This section determines, by PBE+D3(BJ) calculations in VASP 6.6.1, the strain along [001] under uniaxial stress that brings the band gap of SnPbO2 (P4mm) to 0.581 eV with a tolerance of 0.004 eV. The set of permitted settings is limited to -2, -1, 0, +1 and +2 %, and any run must use one of these.

The first run, at 0 %, gives 0.598 eV. That is too high, but which way to go is not yet known from one run. A trial at +1 % gives 0.622 eV. Fitting a straight line to the last two results puts the target at roughly -0.7 %. The closest setting that can be used is -1 %, and it gives 0.579 eV. The result is within tolerance, which concludes the search.